**A search for a set minimum direct gap across crystals of space group R3m**

We search 11 crystals of space group R3m for a minimum direct gap of 0.8 eV within 0.2 eV, running PBE0 in VASP on one candidate after another. The structures are relaxed with PBE first and then used as they are. The mean atomic mass is known beforehand for each candidate:

```
candidate,mean atomic mass (u)
BaTiO3,46.64
BiSb,165.37
ZrTiPb2O6,64.95
LiCuBrCl,46.46
Mg2ZnPbTe4,103.95
Hg5Te3Se2,154.37
Mg2ZnCdO4,36.30
Zn4CdS5,53.42
GeTe,100.11
CdSiN2,42.13
LiCuBrF,42.35
```

The choice draws on earlier results for crystals of space group R3m: where the mean atomic mass is higher, the minimum direct gap is mostly smaller.

First, LiCuBrF yields 3.1 eV. The result exceeds the target. We move to a higher mean atomic mass and take Mg2ZnPbTe4 (103.95 u), which yields 2.8 eV. Too high. The next choice is Hg5Te3Se2, with a higher mean atomic mass of 154.37 u, and it returns 0.2 eV. The search ends without a match. The results so far and the search rule put the wanted crystal at a mean atomic mass between 103.95 u and 154.37 u, but no untried candidate falls in that range. The closest result belongs to Hg5Te3Se2, at 0.2 eV.